Finding a given effective hole mass among crystals that contain nitrogen

The target is an effective hole mass of 1.398 mₑ, within 0.020 mₑ. The candidates are 12 crystals that contain nitrogen. They are calculated one after the other with PW91 in SIESTA. The crystal structures were relaxed beforehand with PBEsol. The table lists the band gap of each candidate from earlier calculations.

| candidate | band gap (eV) |
|---|---|
| YScAlN3 (C2/m) | 0.443 |
| Ca3AsN (Pnma) | 0.909 |
| ScAlN2 (R-3m) | 0.749 |
| ScGaN2 (R-3m) | 1.437 |
| Al5GaN6 (P3m1) | 3.619 |
| Si3N4 (P31c) | 4.631 |
| Mg3AsN (Pnma) | 1.531 |
| Sc2Al3Ga2N7 (Cm) | 2.064 |
| AlB2PN2 (Cm) | 1.016 |
| SiGe3Sn2N8 (Cm) | 1.118 |
| Lu3InN4 (C2/m) | 0.773 |
| YSc2InN4 (Cccm) | 0.746 |

Earlier results for crystals that contain nitrogen show that a larger band gap mostly goes with a larger effective hole mass. This guides the choice among these candidates.

1. SiGe3Sn2N8 is calculated first and gives 0.846 mₑ.
2. This is too low. The next candidate should have a larger band gap. Al5GaN6, at 3.619 eV, gives 0.757 mₑ.
3. With Al5GaN6, the value went the wrong way. The band gap alone does not decide the outcome. We go on. Since the result is too low, the next choice is Si3N4, with a larger band gap of 4.631 eV. The calculation gives 1.394 mₑ.

This crystal meets the target. No further candidates are needed.